Calculations with PBEsol in GPAW are performed on one candidate at a time to find which of 12 films with (010) faces has an ionisation energy of 5.362 eV, within 0.060 eV. The calculations were carried out on structures that had already been relaxed with r2SCAN.

For each candidate, the band gap obtained in earlier calculations is given in the table below.

```
candidate       crystal structure              film  band gap (eV)
PbSnS2(010)                  Amm2             8.2 Å            1.1
Si3Sn(010)                   Fmm2   4.8 Å, H-capped            1.1
Cd3SeS2(010)                 Imm2            18.8 Å            1.1
TiO2(010)                    Pbca             4.6 Å            3.2
SiGe(010)                    Ama2  11.1 Å, H-capped            1.0
AlGa3As3P(010)                 Cm             7.9 Å            1.1
AlIn2As3(010)                Imm2            18.9 Å            0.7
GaInTeS2(010)                Imm2            15.0 Å            1.8
Zn2BeTeS2(010)               Imm2             7.8 Å            1.7
Si2N2O(010)                Cmc2_1            11.1 Å            3.3
ZnHg2Te3(010)                Imm2            13.8 Å            0.6
B4PN3(010)                     Cm             6.8 Å            1.1
```

Earlier results indicate that, within films with (010) faces, the ionisation energy mostly rises with the band gap: those with a larger band gap have a higher ionisation energy. The search was directed on this basis.

A value of 4.728 eV is found for the first candidate, SiGe(010).

The value is too low, and Zn2BeTeS2(010), having a larger band gap of 1.7 eV, is therefore examined. It gives 4.902 eV.

To raise the result, a crystal with a larger band gap is selected: GaInTeS2(010) (1.8 eV). Its calculation yields 5.130 eV.

The result lies below the target. Accordingly, TiO2(010), whose band gap of 3.2 eV is larger, is calculated next and gives 8.088 eV.

No further crystal was identified. From the results obtained so far and the rule used to guide the search, the desired crystal is expected to have a band gap between 1.8 eV and 3.2 eV, yet none of the remaining candidates falls in this interval. The closest value was found for GaInTeS2(010), at 5.130 eV.